Finding the strain along [0001] under uniaxial stress that gives WMo3N4 (P-6m2) the required mean nearest-neighbour distance

This search finds the strain along [0001] under uniaxial stress that brings the mean nearest-neighbour distance of WMo3N4 (P-6m2) to 2.144 Å, with a tolerance of 0.001 Å. All runs were done with MACE-MPA-0 in MACE 0.3.16. For this question, the choice is limited to -4.5, -3, -1.5 and 0 %, since those are the only settings at which runs are possible.

Run 1 is at -4.5 % and yields 2.137 Å.

The current value is too low, and stretching a crystal usually moves its atoms apart. This points to -3 % as the next setting. The run gives 2.144 Å.

That result is close enough to the target, and the search ends.